## Looking through crystals that contain fluorine for a set value of minimum direct gap

Aim: find among 10 crystals that contain fluorine one whose minimum direct gap is 11.3 eV, within 0.3 eV. Candidates are run one by one with G0W0@PBEsol in VASP. These runs used structures relaxed previously with PBE. The mean atomic mass is available for all the candidates, as follows.

| candidate | structure | mean atomic mass (u) |
|---|---|---|
| CsRbSiF6 | F-43m | 40.05 |
| CaF2 | rutile | 26.02 |
| Al4N3F3 | C2 | 20.69 |
| SrF2 | fluorite | 41.87 |
| ScF3 | ReO3 type | 25.49 |
| NaBF4 | Cmcm | 18.30 |
| CsRbGeF6 | F-43m | 45.00 |
| SrPbF4 | R-3m | 61.80 |
| BaZnPF | P4/nmm | 63.17 |
| AlF3 | ReO3 type | 20.99 |

Previous results suggest that, for crystals that contain fluorine, the minimum direct gap is mostly smaller where the mean atomic mass is higher. Candidates are picked with this in mind.

The first candidate is NaBF4, and its minimum direct gap comes out as 12.9 eV.

Since that is too high, ScF3 is run next for its higher mean atomic mass (25.49 u). It gives 11.3 eV.

That is the one. Two runs in all.